Which of the crystals of three elements had the wanted density

The goal was to find, among 11 crystals of three elements, a crystal with a density of 5.514 g/cm³, give or take 0.200 g/cm³. Candidates were calculated one by one with PBEsol in VASP.

Each candidate's mean atomic mass was already available and is listed below.

| candidate | structure | mean atomic mass (u) |
|---|---|---|
| TaCo2Mo | Pmmm | 99 |
| TiIrGe2 | Pmn2_1 | 96 |
| CuPN2 | I-42d | 31 |
| CoNi6Pt | Fm-3m | 76 |
| GaAs2N3 | Pm | 44 |
| Ba3Sn2O7 | I4/mmm | 63 |
| Mg2PtPb | P6_3/mmc | 113 |
| BaZnO2 | P3_121 | 59 |
| Si3Ge3N8 | Cc | 30 |
| Nb3CS2 | P-3m1 | 59 |
| Zr3Ti5N4 | Amm2 | 47 |

The choice of candidates drew on a pattern seen earlier in crystals of three elements: where the mean atomic mass was higher, the density was mostly higher as well.

The first candidate was TiIrGe2, with a density of 10.102 g/cm³. The value was too high, pointing to a lower mean atomic mass. The next candidate, Zr3Ti5N4 with 47 u, gave 5.864 g/cm³. A straight line through the last two results put the target at a mean atomic mass of about 43 u. Of the remaining candidates, GaAs2N3 came nearest, with 44 u, and it gave 5.378 g/cm³. This was the crystal in question, since its value lay within the tolerance of the target.